For W4SeS7 (Pm) I look for the biaxial strain in the (001) plane that brings the volume per atom to 17.74 Å³, give or take 0.03 Å³, using MACE-MPA-0+D3(BJ) in MACE. I can only run the calculations at -2.4, -1.6, -0.8 and 0 %.

First run at 0 %: 18.17 Å³. Stretching a crystal usually gives it more volume. With the current value too high, that points me to −0.8 %, and the run there gives 17.94 Å³.

Taking the last two points as a straight line puts the target at roughly −1.50 %, so I go to −1.6 %, the nearest setting. It gives 17.73 Å³. That is within the tolerance, so I stop here after three runs.